Which of 11 crystals that contain oxygen has a volume per atom of 14.9 Å³, to within 0.2 Å³? To answer this, candidates are calculated one after another with optB88-vdW in SIESTA. The candidates are listed below together with their mean atomic mass, which is known beforehand.

| candidate | structure | mean atomic mass (u) |
|---|---|---|
| SrO | P4/nmm | 51.8 |
| Li4SO | P4/mmm | 12.6 |
| LaTaO4 | Cmmm | 64.0 |
| LiBiO3 | R-3 | 52.8 |
| Mg3ZnO4 | Pm-3m | 25.3 |
| BeAu4O6 | R-3m | 81.2 |
| Na5In3O4 | I4/mmm | 43.6 |
| NbAlPb2O6 | Fm-3m | 63.0 |
| SrO2 | I4/mmm | 39.9 |
| Ti2NbMoO8 | C2/m | 34.4 |
| Y2CN2O2 | P-3m1 | 35.7 |

For crystals that contain oxygen, earlier results indicate that the volume per atom is mostly larger where the mean atomic mass is higher. This trend is used to choose the next candidate.

Starting with NbAlPb2O6, one obtains a volume per atom of 12.4 Å³.

This is too low, so a crystal with a higher mean atomic mass is taken next. The choice is BeAu4O6, with a mean atomic mass of 81.2 u, and it gives 15.0 Å³.

It is thus the crystal that was sought, and the search ends here.